We want to know at which strain along [0001] under uniaxial stress the transverse strain of Ti3Nb2CN4 (R3m) reaches −0.557 %, within 0.060 %. We answer this with PBEsol calculations in VASP. Runs are available at -2, -1, +1 and +2 % and at no other settings.

At +1 %, the starting point, the calculation yields −0.295 %.

The value obtained so far is too high. Since a crystal that is stretched in one direction usually shrinks across it, the next run uses +2 %, which gives −0.576 %.

This is within the tolerance, so the search is complete.